Selecting from crystals of space group Cm by minimum direct gap

I wanted to find which of 13 crystals of space group Cm has a minimum direct gap of 1.099 eV, within 0.090 eV, calculating the minimum direct gap for one candidate at a time with PBEsol in Quantum ESPRESSO. From earlier calculations I already have the formation energy for every candidate, as shown in the following table.

```
candidate    formation energy (eV/atom)
Ga4InAs2P3                        -0.32
Al5Ga3N8                          -1.16
B6AsP5                            -0.36
TaNbO5                            -2.81
Ba3TiAl2O8                        -2.88
Al3Ga3As4P2                       -0.41
AlGa3InAs4P                       -0.32
YGa5N6                            -0.69
Si3PbC4                            0.33
Li2MgSiSe3S                       -1.00
Zn3Sn2Te4Se                       -0.22
Al3Ga3InP7                        -0.44
GaInB2N4                          -0.33
```

I guide the choice by a trend seen in earlier results for crystals of space group Cm: those with a higher formation energy mostly have a smaller minimum direct gap.

1. Starting candidate: YGa5N6, result 1.792 eV.
2. To bring the value down, I picked Zn3Sn2Te4Se, with a higher formation energy (-0.22 eV/atom), and got 0.442 eV.
3. Linear estimate: formation energy of about -0.45 eV/atom. Nearest remaining candidate: Al3Ga3InP7, -0.44 eV/atom. Result: 1.529 eV.
4. By a linear estimate from the last two results, the target corresponds to a formation energy near -0.35 eV/atom. The closest candidate left is B6AsP5, at -0.36 eV/atom. It gave 1.093 eV.

That matches the target of 1.099 eV within the tolerance, so this is the crystal I was after.